Locating the share of Zn replaced by Mg at which ZnTe (zinc blende) attains a given mean nearest-neighbour distance

We sought the share of Zn replaced by Mg at which the mean nearest-neighbour distance of ZnTe (zinc blende) reaches 2.7042 Å to within 0.0070 Å, using PET-OMat-S+D3(BJ) calculations in UPET 0.3.1. Runs are available at 0, 25, 50, 75 and 100 % and at no other settings.

We began at 0 %, which yielded 2.6362 Å. An extreme setting was used for the first run, and its value fell short of the target. The remaining candidates therefore all lay to one side of it. Moving to 25 % gave 2.6607 Å. A straight line through the last two points reaches the target at about 69 %. The nearest available setting is 75 %, which gave 2.7041 Å. With this value inside the tolerance, the search was concluded.

A complete record of these runs, given in the order in which they were performed, appears in the table below.

```
share replaced (%),mean nearest-neighbour distance (Å)
0,2.6362
25,2.6607
75,2.7041
```